# Which of the crystals that contain germanium has the desired elastic constant C11?

To find an elastic constant C11 of 123.4 GPa, within 10.0 GPa, among 12 crystals that contain germanium, I ran PBE calculations in GPAW for one candidate after another. From earlier calculations, the mean nearest-neighbour distance is already available for all candidates:

| candidate | mean nearest-neighbour distance (Å) |
|---|---|
| GeC (zinc blende) | 1.999 |
| ZnGeAs2 (I-42d) | 2.480 |
| GeS (rock salt) | 2.712 |
| Si7Ge (P-43m) | 2.380 |
| GeO2 (rutile) | 1.903 |
| Si7Ge5 (P3m1) | 2.405 |
| Si2Ge3Sn (P3m1) | 2.483 |
| SiGe5N8 (F-43m) | 1.903 |
| RuGe (P2_13) | 2.469 |
| Si6GeSn (P-42m) | 2.424 |
| CdAg2Ge (Heusler) | 2.925 |
| WSiGe (I4mm) | 2.649 |

Among crystals that contain germanium, a larger mean nearest-neighbour distance has generally gone together with a lower elastic constant C11 in earlier results. The selection here is guided accordingly.

The calculation for GeC, the first candidate, gives 314.6 GPa.

That is too high, so the next candidate should have a larger mean nearest-neighbour distance: ZnGeAs2, at 2.480 Å. It gave 94.5 GPa.

A linear estimate from the last two results points to a mean nearest-neighbour distance near 2.417 Å. The closest remaining candidate is Si6GeSn, at 2.424 Å, which gives 128.7 GPa.

The result agrees with 123.4 GPa, which identifies this crystal as the one sought.